Finding the pressure at which VCoSe4 (Cmmm) reaches a given lattice parameter c

At which pressure would the lattice parameter c of VCoSe4 (Cmmm) come to 3.57 Å, within 0.01 Å? This was determined by PET-MAD-S 1.6 calculations in UPET 0.3.1. The set of settings at which runs could be made was restricted to 0, 2.5, 5, 7.5 and 10 GPa.

The first run, at 0 GPa, gave 3.60 Å.

The run left the value too high. As pressure usually shortens the lattice parameters, the setting was moved to 2.5 GPa, and the result was 3.57 Å.

The tolerance was met at this point, and the search ended.